Which of 12 point defects in crystals that contain scandium has a defect formation energy of -4.2 eV, within 0.5 eV? The defect formation energy is calculated for one candidate at a time with PBE in the unnamed code. Earlier calculations give the outward shift of the neighbours for each candidate. They are listed below.

| candidate | crystal structure | defect | mean outward shift of neighbours (Å) |
|---|---|---|---|
| GdScSi2 | Amm2 | Si vacancy (site 1 of 2), cell of 27 atoms | -0.04 |
| ScAgO2 | P6_3/mmc | Ag-on-Sc antisite, cell of 32 atoms | 0.10 |
| ScGa2InSe6 | P-3m1 | Se vacancy (next to 1 Ga and 3 In), cell of 39 atoms | -0.36 |
| ScInO3 | P6_3/mmc | In vacancy, cell of 29 atoms | 1.20 |
| ScIn2N3 | Cmc2_1 | Sc vacancy, cell of 23 atoms | 0.30 |
| Sc2AsPO8 | I-4m2 | P-on-As antisite, cell of 48 atoms | -0.14 |
| ScAl3O6 | R3 | O vacancy (site 2 of 2), cell of 39 atoms | -0.04 |
| ScAlIn2O4 | P-3m1 | Al-on-Sc antisite, cell of 32 atoms | -0.12 |
| YSc5In2N8 | R3m | Sc-on-In antisite (site 2 of 2), cell of 48 atoms | -0.06 |
| Sc2O3 | C2/m | Sc vacancy (site 1 of 3), cell of 29 atoms | 0.16 |
| Sc5InN6 | P2/m | N vacancy (site 3 of 4), cell of 23 atoms | 0.07 |
| Sc4SeS5 | – | S vacancy (site 1 of 5), sheet, cell of 29 atoms | 0.11 |

Earlier results for point defects in crystals that contain scandium show that a larger outward shift of the neighbours mostly goes with a higher defect formation energy. This guides the choice among the candidates. First comes the In vacancy in ScInO3, with a defect formation energy of 8.1 eV. The result lies above the target. Next is the S vacancy in Sc4SeS5, with a smaller outward shift of the neighbours of 0.11 Å. It gives 3.1 eV. Since this exceeds the target, the search moves to a smaller outward shift of the neighbours. The P-on-As antisite in Sc2AsPO8 has -0.14 Å and gives -3.9 eV. Its value meets the target of -4.2 eV. This is the crystal that was looked for.